The task is to pick from 16 crystals that contain magnesium the one whose band gap is 4.0 eV, to within 0.2 eV. Each candidate in turn is calculated with PBEsol+D3, using GPAW 26.7.0. The structures were relaxed beforehand with PBEsol. The mean atomic mass is already known for each candidate.

| candidate | structure | mean atomic mass (u) |
|---|---|---|
| SrMg2Al | P4/mmm | 40.80 |
| MgSe | zinc blende | 51.64 |
| Mg2ZnO3 | C2/m | 27.00 |
| MgSe | wurtzite | 51.64 |
| Mg4TeSe3 | P3m1 | 57.72 |
| Mg2SiO4 | P-3m1 | 20.10 |
| MgAl2O4 | spinel | 20.32 |
| MgZn3O4 | P3m1 | 35.56 |
| SrMg2Pb | P4/mmm | 85.86 |
| MgZn2O3 | P3m1 | 33.84 |
| MgZnAl4O8 | F-43m | 23.26 |
| Mg2Al3InO8 | Cm | 26.60 |
| MgAlGaO4 | Imma | 26.43 |
| Mg4TeO7 | F-43m | 28.07 |
| Mg3Te2Se | P3m1 | 67.85 |
| MgCd2Te3 | P3m1 | 105.32 |

A guide for crystals that contain magnesium: when the mean atomic mass is higher, the band gap is mostly smaller. Earlier results show this.

MgZn3O4 is tried first. Its band gap is 1.1 eV. Since the value is too low, the next candidate has a lower mean atomic mass. That is MgAl2O4, with 20.32 u. Its result is 5.2 eV. Assuming a straight line through the last two results, the target lies at a mean atomic mass of about 24.78 u. We pick MgZnAl4O8, whose mean atomic mass of 23.26 u is closest, and get 4.4 eV. Since the value is too high, the next candidate has a higher mean atomic mass. That is Mg2ZnO3, with 27.00 u. Its result is 2.7 eV. The result falls short of the target, so a lower mean atomic mass is needed. MgAlGaO4 has 26.43 u and gives 4.0 eV. That matches the target of 4.0 eV. The search ends here.